Which of these 14 crystals that contain germanium has a mean nearest-neighbour distance of 1.9868 Å, within 0.0400 Å? I answered this with PBE calculations in VASP, one candidate after another.

Each candidate is listed with its mean atomic mass, known beforehand.

```
candidate           mean atomic mass (u)
HfNbGe2O6 (P4/mmm)                    51
PtGe2 (Pnnm)                         113
SrNi2Ge2 (I4/mmm)                     70
GeSn (I-4m2)                          96
Ge5As3 (P4/mmm)                       73
In3Ge2BiS8 (C222)                     68
Si3GeO8 (Immm)                        24
Zr2GeSnO8 (I-42m)                     42
TaNbGe (P3m1)                        115
Si3Ge3Sn4 (Imm2)                      78
Sc2GeTe3Se (Imm2)                     89
GePb3S4 (P4/mmm)                     103
HfTaSiGe (Pmn2_1)                    115
SiGeO4 (P2)                           27
```

The choice is guided by earlier results for crystals that contain germanium, where a higher mean atomic mass has mostly come with a larger mean nearest-neighbour distance.

1. Starting with PtGe2, I obtain a mean nearest-neighbour distance of 2.5346 Å.
2. Too high, so I move to a lower mean atomic mass and pick SrNi2Ge2 (70 u). The result is 2.5689 Å.
3. The rule of thumb fails for SrNi2Ge2: the result moved away from the target. Clearly the mean atomic mass is not all that matters. I keep searching. To bring the value down I go to a lower mean atomic mass: Si3GeO8 at 24 u gives 1.7889 Å.
4. The last two results define a straight line that reaches the target at a mean atomic mass of about 36 u. Of the candidates not yet calculated, Zr2GeSnO8 (42 u) is closest, and its result is 1.9653 Å.

That matches the target of 1.9868 Å, so the search ends here after four runs.